Among 8 crystals of space group C2/m, we search for one with a refractive index of 2.524 within 0.020, calculating each candidate separately with PBEsol in the unnamed code.

Earlier calculations provide the band gap of each candidate, as listed below.

| candidate | band gap (eV) |
|---|---|
| Y2Si2S7 | 1.322 |
| La2YCu3O6 | 2.438 |
| CaMgCdO3 | 1.700 |
| HfGeO4 | 3.441 |
| ThZr2O6 | 4.390 |
| Sr4SnPbO8 | 2.072 |
| YGa4N5 | 1.504 |
| Li2CO3 | 4.482 |

For crystals of space group C2/m, earlier results show that a larger band gap mostly goes with a lower refractive index, and the choice of candidates followed this trend. Li2CO3 is calculated first, with a result of 1.633. The result is below the target, so we choose a crystal with a smaller band gap, namely CaMgCdO3 (1.700 eV). It gives 1.988. This is too low, so a crystal with a smaller band gap is next: Y2Si2S7, whose band gap is 1.322 eV. It gives 2.522. This is within the tolerance, and the search ended after three runs with this crystal.